We sought, among 15 crystals of space group R3m, one with a maximum zone-centre phonon frequency without LO shift of 590 cm⁻¹, within 20 cm⁻¹. The maximum zone-centre phonon frequency without LO shift was calculated for one candidate at a time, using MACE-MPA-0 in MACE 0.3.16.

The bulk modulus of each candidate, known from earlier calculations, is listed in the following table.

```
candidate    bulk modulus (GPa)
HfWMoC2                  268.64
InAu2Sn2Pb                56.26
TaCoSi2Ge2               142.56
CdZnS2                    57.15
GaCuO2                    96.42
SiPb3                     34.60
Sb7As                     36.13
Al5As2P3                  90.59
TiTaNb2C3                236.44
Zn2Hg2SeS3                54.19
MnFeNiPt                 132.53
Zn3Cd2Se2S3               55.40
Mg4CdTeS4                 47.10
AlGaO3                   202.29
InTlP2                    63.53
```

For crystals of space group R3m, earlier results indicate that the maximum zone-centre phonon frequency without LO shift is mostly higher where the bulk modulus is higher. This served as a guide in the search. We began with MnFeNiPt, whose maximum zone-centre phonon frequency without LO shift comes out as 253 cm⁻¹. Next, HfWMoC2 was chosen for its higher bulk modulus of 268.64 GPa, since the previous value was too low. It yields 593 cm⁻¹. This crystal is therefore the one sought, and the search ended after two runs.